I am searching for the pressure that brings the minimum direct gap of BAs (zinc blende) to 3.656 eV, within 0.010 eV. Each run is a GFN1-xTB calculation in tblite 0.8.0. Runs are possible at 0, 3, 6, 9 and 12 GPa and at no other setting.

The first run, at 0 GPa, gives 3.498 eV. My starting point was already at the end of the range, and the result there was too low. That leaves only one direction to go, so the next run was 3 GPa, which gave 3.554 eV. By a straight line through the last two results, the target lies at about 8.5 GPa. I ran the nearest setting, 9 GPa, and got 3.660 eV. Good enough: the result is within tolerance, and I made three runs in total.